This entry tracks the search for the thickness of a film with (001) faces that brings the work function of NbC (rock salt) to 3.600 eV, within 0.020 eV, using PBE calculations in Quantum ESPRESSO. We only have calculations at 4.5, 6.7, 9 and 11.2 Å, so those are the settings to choose from.

The first run, at 4.5 Å, gives 3.335 eV. At the end of the range, the first run gave a value that is too low. That leaves settings on one side only. Next is 9 Å, which gives 3.592 eV. It is within the tolerance, so the search is done after two runs.